The strain along [001] under uniaxial stress that brings the transverse strain of Na2MnCl4 (Pbam) to -0.730 % ± 0.090 % is sought, using SevenNet-l3i5 in SevenNet 0.13.0. Calculations can be set up at -3, -1.5, +1.5 and +3 % and at no other settings.

Run 1 is at +3 %: -0.942 %.

The current value is too low, and a crystal that is stretched in one direction usually shrinks across it. The search therefore moves to +1.5 %. The result there is -0.472 %. Look at +1.5 % and +3 %. No other setting lies between them. The target of -0.730 % falls between their results. But both results miss the tolerance. So the search ends with +3 % as the closest, at -0.942 %. Drawing a straight line between the two results gives about +2.3 %.